Which of the crystals that contain molybdenum has the volume per atom we want

Out of 11 crystals that contain molybdenum, we want the one with a volume per atom of 25.41 Å³, give or take 0.40 Å³. Each candidate gets its own rev-vdW-DF2 run in VASP 6.6.1.

For each candidate we already know the mean atomic mass. Here it is:

```
candidate	mean atomic mass (u)
MoTeSe (P3m1)	100.84
VWMo2Te8 (P3m1)	120.62
W3MoSeS7 (P3m1)	79.24
Mo3As2P (P-62c)	78.11
PtMoTeSe3 (P3m1)	109.26
TiMo3Se8 (Imm2)	80.62
NbRu6Mo (P4/mmm)	99.41
TiReMo2Te8 (Pmm2)	120.56
TiMoTeSe3 (P2_1/m)	84.72
WMoTe3S (P3m1)	115.77
MoSeS (Pm)	68.99
```

In crystals that contain molybdenum, earlier results link the two. A higher mean atomic mass mostly means a larger volume per atom. We let that steer the choice.

The first run is Mo3As2P, and it gives 15.64 Å³.

The value is too low, so we move to a higher mean atomic mass. We take VWMo2Te8 (120.62 u) and get 25.32 Å³.

That is within the tolerance of the target. So we have found it, after two runs.